We looked for a transverse speed of sound of 2.29 km/s, within 0.10 km/s, among 11 crystals of two elements. One candidate at a time was calculated with CHGNet 0.3.0 in the chgnet package.

Each candidate is listed below with its known mean atomic mass.

```
candidate,structure,mean atomic mass (u)
PtSi2,Pnnm,84
Ru3Mo,Cu3Au type,100
PtSn2,fluorite,144
Gd2O3,R-3c,72
GaPt3,Cu3Au type,164
CO2,P4_12_12,15
Fe3Ge,Cu3Au type,60
Rb2Te,antifluorite,100
SiO2,P6_222,20
HfO2,P4_2/mnm,70
VN,rock salt,32
```

Earlier results for crystals of two elements show that those with a higher mean atomic mass mostly have a lower transverse speed of sound. This trend guides the choice of candidates. The first calculation, for HfO2, gave 3.04 km/s. To lower the result, the next candidate needed a higher mean atomic mass. Rb2Te, with 100 u, gave 1.00 km/s. From the last two results, a linear estimate puts the target at a mean atomic mass of roughly 81 u. Among those left, PtSi2 is nearest with 84 u. It yielded 1.81 km/s. Drawing a straight line through the last two results gives a mean atomic mass of about 75 u for the target. We chose Gd2O3, at 72 u, and obtained 2.36 km/s. It is therefore the crystal that was looked for. The search required four runs.